Which of these 14 crystals of three elements has a reflectance at 589 nm of 56.27 %, within 2.00 %? We calculate the reflectance at 589 nm one candidate at a time, using PBEsol in VASP.

The table lists the band gap for each candidate, from earlier calculations.

| candidate | structure | band gap (eV) |
|---|---|---|
| NbCo2Ag | Heusler | 0.00 |
| HfGeO3 | cubic perovskite | 1.46 |
| Li3TaO4 | I-43m | 4.37 |
| Zr3VN4 | Pm-3m | 0.00 |
| FeNi6Sn | P4/mmm | 0.00 |
| Ca4H3F5 | P-43m | 4.70 |
| TiNiO3 | R-3 | 0.77 |
| Lu3ScSb4 | Pm-3m | 0.00 |
| Zr3HfO8 | I-42m | 4.09 |
| Cd3Te2Se | I4/mmm | 0.00 |
| CdCN2 | R-3m | 2.27 |
| Cu4TeSe5 | I4/m | 0.00 |
| SiGe6O8 | F-43m | 2.29 |
| SiSn6O8 | F-43m | 1.29 |

The choice follows a trend seen in earlier results. For crystals of three elements, those with a larger band gap mostly have a lower reflectance at 589 nm.

SiSn6O8 is calculated first and gives 23.36 %. Too low, so we look for a smaller band gap. NbCo2Ag has 0.00 eV. It gives 56.01 %. That matches the target of 56.27 %. This is the crystal sought.